**Effective electron mass across crystals of three elements**

Goal: find, among 11 crystals of three elements, a crystal whose effective electron mass is 0.79 mₑ within 0.03 mₑ. Calculations use optB88-vdW in CP2K, one candidate at a time. Relaxation of the structures was done separately, with r2SCAN, ahead of these runs. Previous calculations give these band gaps for the candidates.

| candidate | band gap (eV) |
|---|---|
| AlGa4As5 (R3m) | 0.5 |
| AlGa4N5 (R3m) | 2.1 |
| HfSn3O8 (I-42m) | 2.0 |
| NaLi2C3 (Imm2) | 3.6 |
| Al5GaAs6 (Cm) | 1.5 |
| BaTiO3 (cubic perovskite) | 1.7 |
| K3Sb2Cl9 (P321) | 2.4 |
| ZrSiC2 (P6_3mc) | 0.9 |
| SnSiO4 (P-42_1m) | 2.3 |
| SrSeS (Cmmm) | 0.9 |
| Na2PdC2 (P-3m1) | 0.8 |

For crystals of three elements, past results show a larger band gap usually together with a larger effective electron mass. Candidates are picked accordingly.

1. For AlGa4N5, the first candidate, the calculated effective electron mass is 0.19 mₑ.
2. The result lies below the target, so the search moves to a larger band gap. NaLi2C3, at 3.6 eV, gives 0.79 mₑ.

That matches the target within tolerance, and the search ends with this crystal.